We wanted to find the pressure at which Al2GaInSbAs3 (P2_1) had a minimum direct gap of 0.63 eV, give or take 0.02 eV. For that we ran PBEsol in Quantum ESPRESSO. Only the settings 0, 1.5, 3, 4.5 and 6 GPa are admissible for the calculations.

We opened with a run at 3 GPa. It returned 0.75 eV. The value was above the target, but a single point did not show the direction, so we tried 4.5 GPa next and got 0.80 eV. From the last two runs, a linear estimate gave about −0.6 GPa. We could not run exactly there, so we took 0 GPa and got 0.59 eV. Joining the last two results with a straight line pointed to about 0.9 GPa for the target. The run at 1.5 GPa, the nearest available setting, gave 0.68 eV. No available setting gave a result within the tolerance of the target. The two neighbours 0 GPa and 1.5 GPa straddled 0.63 eV, and 0 GPa was the closer of them, with 0.59 eV. A straight line through both results crossed the target near 0.7 GPa.